**Lattice parameter a of Si9Ge (Cm) as a function of pressure**

This section determines, by Tersoff calculations in LAMMPS 22 Jul 2025, the pressure that brings the lattice parameter a of Si9Ge (Cm) to 12.550 Å within 0.010 Å. Runs can be performed at 0, 1.5, 3 and 6 GPa, and at no other setting.

A first calculation at 3 GPa returns 12.665 Å.

The current result is too high, and pressure usually shortens the lattice parameters. The search therefore moves to 6 GPa. Result: 12.555 Å. The deviation from 12.550 Å is within the tolerance. The search is complete after two runs.